Which of 17 crystals that contain cadmium has an elastic constant C33 of 100.9 GPa within 5.0 GPa? To answer this, the elastic constant C33 was calculated candidate by candidate using PBEsol in the unnamed plane-wave code. Earlier calculations give the following values of the mean nearest-neighbour distance for the candidates.

```
candidate    structure  mean nearest-neighbour distance (Å)
Cd5TeSeS3          R3m                                2.566
Cd4HgS5            I-4                                2.523
ZnCdSi2As4         I-4                                2.405
Zn3CdTe3Se        P3m1                                2.604
TiCdCo6C2       P4/mmm                                2.013
CdAg2SnTe4       I-42m                                2.752
ZnCd5Te4Se2       P3m1                                2.689
ScCdGe          P6_3mc                                2.776
BeCdSi2As4         I-4                                2.342
Mg4ZnCd3Te8        R3m                                2.742
MgCd5Se3S3        P3m1                                2.543
AlCd2Cu5        I4/mmm                                2.547
Cd4HgTe5           I-4                                2.810
Cd4HgSe5           I-4                                2.635
Cs4CdAsP           R3m                                3.086
Cd3Te2Se         I-4m2                                2.731
CdTiO3             R3c                                1.935
```

For crystals that contain cadmium, earlier results indicate that the elastic constant C33 tends to be lower when the mean nearest-neighbour distance is larger. This was used to select the next candidate. For Cs4CdAsP, the first candidate, the calculated elastic constant C33 is 30.4 GPa. To raise the result, a candidate with a smaller mean nearest-neighbour distance was selected: Cd4HgTe5, with 2.810 Å. It gives 52.8 GPa. Linear estimate: a mean nearest-neighbour distance of about 2.217 Å. Nearest remaining candidate: BeCdSi2As4, with 2.342 Å. Result: 113.0 GPa. Connecting the last two results by a straight line gives a mean nearest-neighbour distance of about 2.436 Å for the target. The next candidate, ZnCdSi2As4 (2.405 Å), gives 99.6 GPa. With this result within the tolerance, the search is complete. It required four runs.